Finding the biaxial strain in the (11-20) plane at which B2CS (R3m) reaches a set in-plane stress

I want the biaxial strain in the (11-20) plane at which B2CS (R3m) has an in-plane stress of 4.885 GPa, to within 0.900 GPa. The runs are PBEsol calculations in VASP. The settings available to me are -2.4, -1.2, +1.2 and +2.4 %, and no others.

Run 1, at -2.4 %, gives -10.943 GPa. More stretching needs more tensile stress. With the current value too low, that points me to +1.2 %, and the run there gives 4.273 GPa. The result matches the target of 4.885 GPa closely enough, so I end the search.